Calculations with rev-vdW-DF2 in VASP serve to establish the pressure at which Si5SnC4 (R3m) attains a lattice parameter a of 3.0528 Å, within 0.0010 Å. The available runs are restricted to the settings 0, 1.5, 3 and 4.5 GPa.

A first calculation at 0 GPa gives 3.0821 Å. As the current value is too high and pressure usually shortens the lattice parameters, the search moves to 1.5 GPa. The result there is 3.0718 Å. Drawing a straight line through the two most recent results gives about 4.3 GPa for the target. The run at 4.5 GPa, the nearest available setting, gives 3.0522 Å. This lies within the tolerance, and the search is complete after three runs.